Calculations with Quantum ESPRESSO at the revPBE level are applied to 14 crystals that contain gallium, one at a time, to find a crystal whose band gap is 2.6 eV within 0.1 eV. Before these calculations, all structures were relaxed using PBE.

Each candidate's mean atomic mass, known from the outset, is collected in the table that follows.

```
candidate   structure  mean atomic mass (u)
Ga3As2P          P3m1                  65.0
Sc4GaIn2N7       Imm2                  41.2
Ga2O3            R-3c                  37.5
Ga3As2N          P3m1                  62.2
Ga6Si2B         P-62m                  53.9
LuAlGa2O6          Cm                  43.7
LuAl2GaO6          R3                  39.5
GaInN2           P3m1                  53.1
AlGa3O6            Cm                  33.2
GaIn2Sb3           Cc                 110.8
Al2GaInO6          R3                  33.5
Al3GaIn2N6       P3m1                  38.7
AlGaIn2Sb4         Pm                 101.7
GaInSb2          P3m1                 107.0
```

Earlier results for crystals that contain gallium point to a common trend: where the mean atomic mass is higher, the band gap is mostly smaller. This relation guided the choice of candidates.

Beginning with GaInN2, one obtains a band gap of 0.3 eV. The value lies below the target, which points to a candidate whose mean atomic mass is lower. For AlGa3O6, with 33.2 u, the result is 2.7 eV. This value matches the target of 2.6 eV within the tolerance, so this crystal is the one sought.